Objective: a mean nearest-neighbour distance of 2.5486 Å ± 0.0004 Å for Mo4TeSe7 (Cm), reached by adjusting the strain along [001] under uniaxial stress. Method: rev-vdW-DF2, run in VASP 6.6.1. The search is confined to -1, 0, +1 and +2 %, since runs are possible at these settings only.

Run 1 at 0 %: 2.5552 Å. Status: the value is too high. It is known that stretching a crystal usually moves its atoms apart. Setting −1 % lies on the side this indicates, and its result is 2.5486 Å. This is within tolerance of the target, and the search ends.